Finding the biaxial strain in the (11-20) plane that gives BaCd2P2 (P-3m1) a chosen minimum optical phonon frequency

Task: find the biaxial strain in the (11-20) plane that brings the minimum optical phonon frequency of BaCd2P2 (P-3m1) to 68.9 cm⁻¹. The result may deviate by 0.4 cm⁻¹. We compute with PBEsol in GPAW. The available settings are -3, -1.5, 0, +1.5 and +3 %. No others can be used.

The search begins at 0 %. This gives 67.2 cm⁻¹. This is too low. One run does not show which way to go. A second run at -1.5 % gives 69.0 cm⁻¹.

This matches the target of 68.9 cm⁻¹ within the tolerance. The search ends after two runs. An interpolation between the runs puts exactly 68.9 cm⁻¹ at about -1.42 %.